### Setting the mean nearest-neighbour distance of TiWO5 (Pmm2) through the strain along [100] under uniaxial stress

Target: a mean nearest-neighbour distance of 1.851 Å for TiWO5 (Pmm2), within 0.002 Å. The setting varied is strain along [100] under uniaxial stress, and each run is carried out with PET-OMAD-S+D3(BJ) in UPET 0.3.1. Calculations can be carried out only at -1.2, 0, +1.2 and +2.4 %, so any answer is restricted to these settings.

The search begins with a run at 0 %. The result is 1.864 Å.

Because stretching a crystal usually moves its atoms apart and the current value is too high, the workflow selects -1.2 % as the next setting. It returns 1.852 Å.

This meets the target of 1.851 Å within the tolerance, which concludes the search.